Our goal here: a band gap of 4.68 eV for BaZrB2O6 (R-3), within 0.01 eV, by choosing the right biaxial strain in the (0001) plane. All runs are done with PW91 in SIESTA. The crystal structures had been relaxed with PBEsol before these calculations. The settings we are able to run are -3, -2, -1 and 0 %, and no others.

Our starting point is -3 %, with a result of 4.70 eV.

The first run used the setting at one end of the range, and its result was already too high. That leaves only the settings on one side, so the next run uses -1 %, which gives 4.48 eV.

With the target between the results at -3 % and -1 %, the next setting is -2 %, which gives 4.68 eV.

That is close enough to 4.68 eV, and the search ends after three runs.